The question is which of 12 films that contain gallium has a minimum direct gap equal to 1.61 eV to within 0.06 eV. Candidates are calculated one after another with LDA, using VASP. For each candidate, the mean nearest-neighbour distance from earlier calculations is as follows.

```
candidate          crystal structure                    film  mean nearest-neighbour distance (Å)
Ga2O3(100)                      C2/m                  11.8 Å                                1.851
AlGaSbAs(11-20)                  R3m                   8.3 Å                                2.473
Ga2In2As3P(11-20)                R3m                  10.2 Å                                2.440
LiGaO2(11-20)                   R-3m                   8.7 Å                                1.928
Sc3Ga2N5(100)                   C2/m                  13.9 Å                                2.057
GaSb(110)                          –  9 Å, Sb at the surface                                2.613
Ga3SbP2(11-20)                  P3m1                   4.0 Å                                2.326
AlGa2Sb3(11-20)                 P3m1                   8.6 Å                                2.622
GaCuSe2(110)                   I-42d                   7.8 Å                                2.332
GaAlP2(11-20)                   P3m1                   7.6 Å                                2.305
MgGaInO4(11-20)                  R3m                   5.0 Å                                1.927
InGaZnO4(11-20)                  R3m                   4.9 Å                                1.918
```

In earlier results for films that contain gallium, crystals with a larger mean nearest-neighbour distance mostly had a smaller minimum direct gap, and this is used to direct the search. Run 1, GaSb(110): 0.97 eV. Below target. Selecting a smaller mean nearest-neighbour distance: GaAlP2(11-20), mean nearest-neighbour distance 2.305 Å, result 1.75 eV. Assuming a linear relation between the last two points gives 2.360 Å. The remaining candidate closest to this in mean nearest-neighbour distance is GaCuSe2(110) (2.332 Å). Its value is 1.13 eV. To raise the result, Ga3SbP2(11-20) is chosen, whose mean nearest-neighbour distance is smaller (2.326 Å). Its value is 1.67 eV. With 1.67 eV, Ga3SbP2(11-20) fulfils the condition, and the search ends after four runs.